We want the biaxial strain in the (001) plane at which the strain normal to the plane of Ti3NbO8 (C2/m) reaches −3.2 %, within 0.3 %. PET-MAD-S 1.6 calculations in UPET answer this. Our data set gives results at -2.4, -1.2, +1.2 and +2.4 % only.

Run one uses −2.4 % and yields 2.9 %. Physics points the way here: a crystal that is stretched in a plane usually gets thinner across it. With the value too high, we pick −1.2 %. The result is 1.6 %.

The linear estimate from the last two runs is about +3.2 %. The nearest setting we can use is +2.4 %. The result is −3.3 %. This lies within the tolerance of the target, so the search ends.